# Search over biaxial strain in the (110) plane for a target minimum direct gap in SiC (zinc blende)

At which biaxial strain in the (110) plane does the minimum direct gap of SiC (zinc blende) come to 4.829 eV, within 0.010 eV? We answer this with calculations using r2SCAN in VASP 6.6.1. The setup permits runs at 0, +0.5, +1 and +1.5 %. No intermediate or further settings enter the calculation.

At +0.5 %, the first calculation yields 4.988 eV. We are above the target and do not yet know the direction, so we probe 0 %. The result is 5.061 eV. From a linear estimate through the last two points, the target lies at about +1.59 %. At the nearest setting, +1.5 %, we find 4.834 eV. The result meets the target of 4.829 eV within the tolerance, so the search stops here.